**Li4CdP2 (R-3m): adjusting the thickness of a film with (11-20) faces to obtain a set ionisation energy**

The question was at which thickness of a film with (11-20) faces Li4CdP2 (R-3m) would have an ionisation energy of 4.193 eV, to within 0.010 eV. Calculations with PBE+D3(BJ) in GPAW 26.7.0 were used to answer it. Before these calculations, all structures had been relaxed with PBE. The only settings at which runs could be carried out were 4.4, 6.6, 8.7 and 10.9 Å.

I started at 8.7 Å, which gave 4.223 eV. The value was above the target. Since one run could not show the direction, a second run was made at 10.9 Å, which gave 4.247 eV.

Going the other way, the next run was made at 6.6 Å. It gave 4.196 eV. This met the target of 4.193 eV within the tolerance, so the search was complete.